### Tuning the band gap of BN (P-6m2) through the biaxial strain in the (0001) plane

The question is at what biaxial strain in the (0001) plane the band gap of BN (P-6m2) equals 4.15 eV, give or take 0.01 eV. Each run is an LDA calculation in FLEUR. The crystal structures were relaxed beforehand with rev-vdW-DF2. The choice is limited to -2.4, -1.6, -0.8 and 0 %. Settings in between can't be run.

The first run, at -0.8 %, gives 4.20 eV. That is too high. One run alone does not tell which way to go, so the next is at -1.6 %. It gives 4.24 eV. Drawing a straight line through the last two results gives roughly +0.20 %. The nearest setting we can use is 0 %, and it gives 4.15 eV. Good enough. The search is finished.